## Finding the share of Si replaced by Sb that gives Fe11Si5 (Pm-3m) a target lattice parameter a

For Fe11Si5 (Pm-3m) we ask which share of Si replaced by Sb gives a lattice parameter a of 5.5364 Å within 0.0100 Å. The answer comes from a series of r2SCAN calculations carried out in the unnamed code. Only 0, 5, 10 and 20 % can be chosen as settings for a run.

We begin with 20 %, which gives 5.7256 Å. With the first run at one end of the range giving too high a value, the search can only continue toward the other end. The next step is 5 %, which yields 5.5614 Å. We moved in the right direction, just not far enough. The next run, at 0 %, gives 5.5353 Å. That is within the tolerance, and the search ends here. Interpolated between the runs, exactly 5.5364 Å corresponds to about 0.21 %.